Our question is simple to state: what share of Li replaced by Na brings the mean nearest-neighbour distance of LiCl (rock salt) to 2.81 Å, to within 0.01 Å? Calculations with PET-OMAD-S in UPET will tell us. Runs are available at 0, 25, 50, 75 and 100 % and at no other settings.

A first calculation at 0 % yields 2.53 Å. The value from the first run, made at the end of the range, is too low. The remaining settings all lie on one side, so 50 % comes next. It yields 2.69 Å. Since the last step helped but fell short, the next run is at 75 %, further along. It gives 2.75 Å. A linear estimate from the last two runs points to about 100 %. The nearest setting available is 100 %, and there the result is 2.81 Å. We are now close enough to the target of 2.81 Å, and the search is complete after four runs.